This search sought the strain along [0001] under uniaxial stress giving RbSn2P3O12 (R-3) a minimum direct gap of 3.585 eV, within 0.010 eV. All runs used PBEsol with VASP. Runs were possible only at -0.8, 0, +0.8 and +1.6 %.

The first run, at +1.6 %, gave 3.554 eV. An initial value below the target, obtained at the limit of the range, left settings on only one side to try. Next was +0.8 %: 3.603 eV. No available setting satisfied the tolerance. The two neighbouring runs, +0.8 % and +1.6 %, enclosed 3.585 eV between them. The nearer result belonged to +0.8 % (3.603 eV), and linear interpolation indicated about +1.09 %.